GeBiSbS4 (I-4m2): finding the pressure that gives a target lattice parameter c

Using PBEsol in VASP, we searched for the pressure at which GeBiSbS4 (I-4m2) has a lattice parameter c of 10.7525 Å, within 0.0200 Å. Only 0, 2, 4, 6 and 8 GPa are available as settings for the runs.

We started at 6 GPa. This gives 10.4215 Å. The current result is too low. Because pressure usually shortens the lattice parameters, the search moved to 2 GPa, which gave 10.6279 Å.

A straight line through the last two runs reaches the target at about -0.4 GPa. The nearest available setting is 0 GPa, which gives 10.7543 Å. This lies within the tolerance, which ends the search after three runs.